The question is at which share of As replaced by P the volume per atom of AlAs (rock salt) reaches 17.8 Å³. A tolerance of 0.1 Å³ is allowed. Calculations with LDA in Quantum ESPRESSO answer it. We can run the calculation at 0, 25, 50, 75 and 100 %, and at no other setting.

First run: at 50 %, the value is 16.7 Å³. The value lies below the target. The direction is not yet known. So we try 0 %, which gives 17.8 Å³. The result is close enough to 17.8 Å³. No further run is needed.